For Al2AsPO8 (I-4), we search for the biaxial strain in the (001) plane that gives a band gap of 4.69 eV within 0.01 eV, using PBEsol in GPAW 26.7.0. The data set contains runs at -1.2, 0, +1.2 and +2.4 % only.

Starting at 0 %, the calculation gives 4.72 eV.

Since the value is too high and one run gives no direction, the next run goes to +1.2 %. It returns 4.69 eV. This lies within the tolerance, so the search stops.